This memo describes a search among 11 films with (11-20) faces for a crystal whose surface energy is 0.809 J/m², within 0.080 J/m². Each candidate is calculated in turn with PBEsol in VASP 6.6.1.

For each candidate, the mean nearest-neighbour distance has been calculated before. These values are collected in the table below.

```json
[
  {"candidate": "ZrBeSi(11-20)", "crystal structure": "P6_3/mmc", "film": "7.4 Å", "mean nearest-neighbour distance (Å)": 2.355},
  {"candidate": "CrCdSe2(11-20)", "crystal structure": "R3m", "film": "8.3 Å", "mean nearest-neighbour distance (Å)": 2.494},
  {"candidate": "Al3Ga2As5(11-20)", "crystal structure": "R3m", "film": "4.0 Å", "mean nearest-neighbour distance (Å)": 2.398},
  {"candidate": "CaZn2Sb2(11-20)", "crystal structure": "P-3m1", "film": "8.8 Å", "mean nearest-neighbour distance (Å)": 2.742},
  {"candidate": "Al2GaIn2As5(11-20)", "crystal structure": "R3m", "film": "4.1 Å", "mean nearest-neighbour distance (Å)": 2.460},
  {"candidate": "TiNbAlC(11-20)", "crystal structure": "P-3m1", "film": "7.7 Å", "mean nearest-neighbour distance (Å)": 2.245},
  {"candidate": "GaInAs2(11-20)", "crystal structure": "R3m", "film": "6.2 Å", "mean nearest-neighbour distance (Å)": 2.493},
  {"candidate": "Al2GaNi2(11-20)", "crystal structure": "P3m1", "film": "8.0 Å", "mean nearest-neighbour distance (Å)": 2.390},
  {"candidate": "SiC3(11-20)", "crystal structure": "R3m", "film": "8.5 Å", "mean nearest-neighbour distance (Å)": 1.584},
  {"candidate": "NaSbTeSe(11-20)", "crystal structure": "R3m", "film": "10.6 Å", "mean nearest-neighbour distance (Å)": 2.799},
  {"candidate": "Al2Ga3P5(11-20)", "crystal structure": "R3m", "film": "5.8 Å", "mean nearest-neighbour distance (Å)": 2.338}
]
```

For films with (11-20) faces, earlier results indicate that the surface energy is mostly lower where the mean nearest-neighbour distance is larger. The choice of candidates follows this trend.

The first candidate is Al2GaIn2As5(11-20), and its surface energy comes out at 0.525 J/m². Since the value is too low, the next choice is ZrBeSi(11-20), with a smaller mean nearest-neighbour distance of 2.355 Å. The result is 2.535 J/m². A straight line through the last two results puts the target at a mean nearest-neighbour distance of about 2.445 Å. Of the candidates left, Al3Ga2As5(11-20) comes nearest, at 2.398 Å, and it gives 0.625 J/m². That is too low. A candidate with a smaller mean nearest-neighbour distance is needed, so Al2GaNi2(11-20) (2.390 Å) comes next and gives 1.765 J/m². After four runs, the search ends without a match. The results so far, together with the rule that guided the search, place the wanted crystal at a mean nearest-neighbour distance between 2.390 Å and 2.398 Å. None of the remaining candidates falls in that range. The closest result was that of Al3Ga2As5(11-20), at 0.625 J/m².